Matching a wanted shear modulus within crystals of three elements

The target is a shear modulus of 42.19 GPa, within 4.00 GPa. The candidates are 15 crystals of three elements. Each is calculated in turn with PET-OMat-S in UPET. The mean nearest-neighbour distances below are taken from earlier calculations, one per candidate.

| candidate | mean nearest-neighbour distance (Å) |
|---|---|
| SrEuGe4 (I-4m2) | 2.76 |
| Ti2CuIr (P4/mmm) | 2.67 |
| NaMnO2 (C2/m) | 2.07 |
| CoNiCu2 (I-4m2) | 2.52 |
| Ta3WO8 (Cmmm) | 2.03 |
| KCo2Hg9 (P6/mmm) | 2.85 |
| Ga3Ni9C (P4/mmm) | 2.25 |
| Sc4In3N7 (C2/m) | 2.26 |
| CrCo3Si4 (R3) | 2.30 |
| TiNb6N7 (R-3m) | 2.20 |
| VCr3Si4 (R3) | 2.34 |
| GaIn2N3 (Cm) | 2.06 |
| HfAlC2 (P-6m2) | 2.15 |
| Pd5Pt3Si8 (Cm) | 2.44 |
| In2NiAg (C2/m) | 2.69 |

The choice rests on earlier results for crystals of three elements. There, a larger mean nearest-neighbour distance mostly comes with a lower shear modulus.

We start with In2NiAg. The result is 27.08 GPa.

The value is too low. We choose CoNiCu2, whose mean nearest-neighbour distance is smaller, at 2.52 Å. It returns 66.18 GPa.

Draw a straight line through the last two points. It meets the target near a mean nearest-neighbour distance of 2.62 Å. Ti2CuIr is closest, at 2.67 Å, and yields 54.85 GPa.

Conclusion: the search finds no crystal. The target is 42.19 GPa. By the results and the search rule, this requires a mean nearest-neighbour distance between 2.67 Å and 2.69 Å. No untried candidate has a mean nearest-neighbour distance in that range. Ti2CuIr came closest, with 54.85 GPa.